The target is a volume per atom of 23.67 Å³ for Pt (diamond), with a tolerance of 0.10 Å³. The isotropic strain is varied, and each setting is calculated with PBE in the unnamed plane-wave code. Only the values -0.64, 0, +0.77, +0.98 and +2.31 % can be sampled in the calculations.

We start at 0 %. The result is 24.15 Å³. The value is too high at this point. We moved to −0.64 %, since a stretched lattice has more volume per atom. The new value is 23.69 Å³. This result lies close enough to the target of 23.67 Å³. The search stops after two runs.